The aim is to find which of 11 films that contain zinc has an ionisation energy of 6.109 eV, within 0.070 eV, calculating one candidate at a time with HSE06@PBE in GPAW. As input, the calculations used structures previously relaxed with r2SCAN. Listed here is band gap for the candidates, as found in earlier calculations.

```
candidate         crystal structure    film  band gap (eV)
CaZn2P2(10-11)                P-3m1   6.1 Å           1.76
MgZnTe2(11-20)                  R3m   6.6 Å           2.67
ZnCdTe2(010)                     Cm   8.8 Å           2.29
Zn2CdS3(100)                 Cmc2_1  11.9 Å           3.27
ZnCdSeS(010)                 Pmc2_1  14.1 Å           2.27
Zn2BeS3(11-20)                 P3m1   5.5 Å           3.56
SrCaZn4P4(010)                 C2/m   8.0 Å           2.04
ZnPbS2(11-20)                   R3m   7.8 Å           2.47
Mg3ZnCd2Te6(010)                 Cm  13.6 Å           2.49
MgZn2Se3(010)                  Imm2  18.3 Å           2.86
ZnSnO3(0001)                    R-3  18.7 Å           3.53
```

Guiding the choice is a rule from earlier results for films that contain zinc: a larger band gap mostly comes with a higher ionisation energy.

The first candidate is ZnCdTe2(010), with an ionisation energy of 5.705 eV. Since the result is too low, Mg3ZnCd2Te6(010) is chosen next for its larger band gap of 2.49 eV, and it gives 5.933 eV. From the last two results, a straight line points to a band gap of about 2.64 eV. Closest to that is MgZnTe2(11-20), with 2.67 eV, which gives 5.935 eV. Too low. Next is MgZn2Se3(010), whose band gap of 2.86 eV is larger, with a result of 6.685 eV. After four runs, the search has not found the wanted crystal. The results so far, together with the rule that guided the search, place its band gap between 2.67 eV and 2.86 eV, yet none of the untried candidates falls in that range. The closest result came from MgZnTe2(11-20), with 5.935 eV.